I used PBEsol in VASP 6.6.1 to find which of 11 crystals that contain lanthanum reaches a density of 9.955 g/cm³. The tolerance was 0.200 g/cm³, and each run covered one candidate.

For all candidates, the mean atomic mass is known beforehand:

| candidate | mean atomic mass (u) |
|---|---|
| LaCu2PS2 (I4/mmm) | 60.18 |
| LaGaO3 (R-3c) | 51.33 |
| LaLuO3 (cubic perovskite) | 72.38 |
| La3LuS4 (Pm-3m) | 89.99 |
| CaLaAlO4 (I4mm) | 38.57 |
| LaTiSO2 (P4/mmm) | 50.17 |
| LaCuTeO (P4/nmm) | 86.51 |
| KLaAu4O8 (I-4) | 78.13 |
| LaAlHg2 (Heusler) | 141.77 |
| LaRu2BiO6 (R32) | 64.60 |
| LaNbSn2O6 (Fm-3m) | 56.52 |

Among crystals that contain lanthanum, a higher mean atomic mass mostly goes with a higher density. That is what earlier results show. It guided my choice here.

The search began with KLaAu4O8. That gives 9.273 g/cm³.

That is too low. So the next candidate has a higher mean atomic mass: La3LuS4, at 89.99 u. It gives 6.447 g/cm³.

The rule of thumb doesn't hold for La3LuS4. Its result moved away from the target, so mean atomic mass is not the whole story. To bring the value up to the target, we chose a crystal with a higher mean atomic mass, namely LaAlHg2 at 141.77 u. The result is 9.981 g/cm³.

So this is the crystal that meets 9.955 g/cm³.